Calculations with PBE in VASP are used to find a suitable thickness of a film with (11-20) faces for CoPtO2 (R-3m). The target is a mean nearest-neighbour distance of 1.909 Å. The tolerance is 0.001 Å. The available settings are limited to 4.3, 5.7, 7.1 and 8.6 Å.

The starting setting is 4.3 Å. The calculated value there is 1.888 Å. With 5.7 Å, the second run gives 1.897 Å. It is chosen because the first run, made at the end of the range, gave a value that is too low. Only one side of the range was left to search. The last step went in the right direction but not far enough. The next run goes further, to 8.6 Å. It gives 1.913 Å. The target lies between the results at 5.7 Å and 8.6 Å. The next run is at 7.1 Å, between these two settings. It gives 1.909 Å. The target of 1.909 Å is reached within the tolerance. The search stops after four runs.

Each run of the workflow has one row in the table below. The rows keep the order of the runs.

| thickness (Å) | mean nearest-neighbour distance (Å) |
|---|---|
| 4.3 | 1.888 |
| 5.7 | 1.897 |
| 8.6 | 1.913 |
| 7.1 | 1.909 |